# Searching among crystals that contain carbon for a given density

Which of 8 crystals that contain carbon has a density of 12.521 g/cm³, to within 0.400 g/cm³? The density is calculated with PBE in the unnamed plane-wave code, one candidate at a time. Each candidate's mean atomic mass is available in advance, and the values are set out below.

```
candidate  structure  mean atomic mass (u)
Ti2C5          P-6m2                 22.26
TaC5            C222                 40.17
OsC3          P6/mmm                 56.57
CO         rock salt                 14.00
Ta3GaC3        Pm-3m                 92.66
Si2B2C        P4/mmm                 17.96
Zr3C2           Cmmm                 59.54
HfC               Pc                 95.25
```

In earlier results for crystals that contain carbon, those with a higher mean atomic mass have mostly had a higher density, so we choose candidates with this in mind.

Take Ti2C5 first. Its calculated density is 2.860 g/cm³. To bring the value up, we move to Ta3GaC3, whose mean atomic mass of 92.66 u is higher. Its result is 12.355 g/cm³. That matches the target of 12.521 g/cm³, so this crystal is the one sought.